### Which of the films that contain silicon reaches the wanted minimum direct gap

The aim here is to find which of 9 films that contain silicon has a minimum direct gap of 3.276 eV within 0.100 eV, calculating the minimum direct gap with PBEsol in VASP 6.6.1 for one candidate at a time.

Previous calculations supply the mean nearest-neighbour distance for all candidates, listed in the table that follows.

```
candidate,crystal structure,film,mean nearest-neighbour distance (Å)
SiSnC(11-20),P3m1,3.6 Å,2.01
MgSiAs2(11-20),P3m1,4.0 Å,2.34
CaAl2Si2(11-20),P-3m1,8.3 Å,2.57
Zn2SiO4(010),Pbam,4.7 Å,1.82
CdSiTeC(11-20),R3m,5.8 Å,2.06
MgSiO3(100),–,"10 Å, Si at the surface",1.77
NaSi2N3(110),Cmc2_1,9.5 Å,1.81
ZnSiN2(11-20),R-3m,7.1 Å,1.90
HfSiO4(100),P4/nbm,7.5 Å,1.74
```

Among films that contain silicon, a larger mean nearest-neighbour distance has mostly gone along with a smaller minimum direct gap in earlier results, which served as a guide in this search.

For CdSiTeC(11-20), the first candidate, the calculated minimum direct gap is 0.724 eV. Since the result lies below the target, the next candidate has a smaller mean nearest-neighbour distance. It is HfSiO4(100), at 1.74 Å, and it gives 3.985 eV. From a straight line through the last two results, the target should lie at a mean nearest-neighbour distance of about 1.81 Å. Among the remaining crystals, NaSi2N3(110), at 1.81 Å, is closest and gives 3.309 eV. This is the crystal the search was looking for, so no further candidates were examined.